**Adjusting the pressure to set the lattice parameter c of Te3O4 (Pmmm)**

In this section, the pressure was sought at which the lattice parameter c of Te3O4 (Pmmm) reached 8.734 Å to within 0.006 Å. The runs were made with MACE-MPA-0+D3(BJ) in MACE. Calculations could be performed at 0, 2, 4 and 6 GPa, and at these settings alone.

A first run was made at 0 GPa. It gave 8.824 Å.
So far the result had been too high. It is known that pressure usually shortens the lattice parameters. The search therefore moved to 2 GPa, and this gave 8.797 Å.
The last two runs, joined by a straight line, pointed to about 6.7 GPa. The next run was therefore made at 6 GPa, the nearest setting available, and gave 8.711 Å.
By a linear estimate through the last two points, the target lay at about 4.9 GPa. At 4 GPa, the nearest setting that could be used, the result was 8.738 Å.
This result met the target of 8.734 Å within the tolerance, which ended the search after four runs.